**Finding a target elastic constant C44 among crystals that contain antimony**

This section records a search among 13 crystals that contain antimony for one with an elastic constant C44 of 102.17 GPa, within 3.00 GPa. Each candidate was calculated in turn with PET-MAD-S 1.6 in UPET.

Values of the volume per atom from earlier calculations are available for all candidates. They are listed here.

| candidate | volume per atom (Å³) |
|---|---|
| MgSn2Sb2 (R-3m) | 28.502 |
| CuSbS2 (P3m1) | 20.519 |
| Al2BSbP2 (P3m1) | 19.852 |
| K6BiSb (P-6m2) | 44.158 |
| AlGa2Sb2N (I-4m2) | 22.103 |
| B4Sb2AsP (P3m1) | 15.362 |
| Al3SbAs2 (I-4m2) | 25.028 |
| AlInSbAs (P3m1) | 28.916 |
| Na2Be2SbAs (P-6m2) | 20.933 |
| GaIn2Sb2N (P3m1) | 25.851 |
| B4SbAs2P (R3m) | 14.260 |
| Ga3InSb2As2 (P3m1) | 27.281 |
| CaPb2SbP (P3m1) | 31.147 |

For crystals that contain antimony, earlier results indicate that a larger volume per atom mostly goes with a smaller value of elastic constant C44, and I chose the candidates with this in mind.

My first calculation was for AlInSbAs. The result is 19.37 GPa. The result lies below the target, so the next candidate was B4SbAs2P, with a smaller volume per atom of 14.260 Å³. Its result is 101.33 GPa. This crystal meets the target of 102.17 GPa, and I ended the search here.